**Exercise: screening crystals of space group R3m for a target density of states near the Fermi level**

The task is to find, among 10 crystals of space group R3m, a crystal with a density of states near the Fermi level of 0.654 states/eV per atom, within 0.020 states/eV per atom. The density of states near the Fermi level is computed for one candidate after another, using PBE in Elk 10.4.9. The geometries used here come from an earlier relaxation with PBEsol. The following table lists the mean atomic mass of each candidate, which is known beforehand.

```
candidate,mean atomic mass (u)
HfNbCN,74
GaInSbN,80
ZrNbCN,53
InAuP2,93
ZnCuO2,40
TiNbCN,42
Ge3Sn,84
NbMoCN,54
Ga2BiAs,106
TaNbCN,75
```

We can use a trend found in earlier results for crystals of space group R3m. In these crystals, the density of states near the Fermi level is mostly lower where the mean atomic mass is higher. That guides our choice. The search begins with Ga2BiAs, which gives 0.108 states/eV per atom. We are below the target. We therefore move to a lower mean atomic mass. The candidate ZnCuO2 has 40 u and gives 0.640 states/eV per atom. The result agrees with the target 0.654 states/eV per atom within the tolerance. The search ends with this crystal after two runs.